Here 11 films that contain silicon are screened for an ionisation energy of 4.382 eV, within 0.200 eV. The ionisation energy of each candidate is computed separately with PBEsol in ABINIT. Earlier calculations provide the band gap of the candidates. The following table summarises them.

```
candidate      crystal structure              film  band gap (eV)
LiSi2N3(110)              Cmc2_1             9.2 Å          3.653
Si3N4(0001)               P6_3/m             5.8 Å          2.316
Si5C(100)                   Imm2             3.5 Å          0.839
TiSiC2(11-20)                R3m             9.5 Å          0.756
Si5Sn(010)                  Imm2  17.8 Å, H-capped          0.415
Y2Si2O7(010)              P2_1/c            16.2 Å          4.258
Ge2SiN4(010)              P2_1/m             7.6 Å          0.958
SiO2(0001)                P3_221            16.3 Å          3.802
TiSiN2O(010)                  Cc             5.8 Å          1.973
ZrSiC2(11-20)                R3m             6.6 Å          0.747
SiGeO4(001)                 P2_1            21.1 Å          2.866
```

For films that contain silicon, earlier results link band gap and ionisation energy. Those with a larger band gap mostly have a higher ionisation energy. This relation guides the choice.

The first candidate, Ge2SiN4(010), gives 5.949 eV. Since the result lies above the target, a crystal with a smaller band gap is taken next: Si5Sn(010), at 0.415 eV, which gives 4.263 eV. The target was 4.382 eV, and this result lies within the tolerance. This crystal is therefore the one that was sought.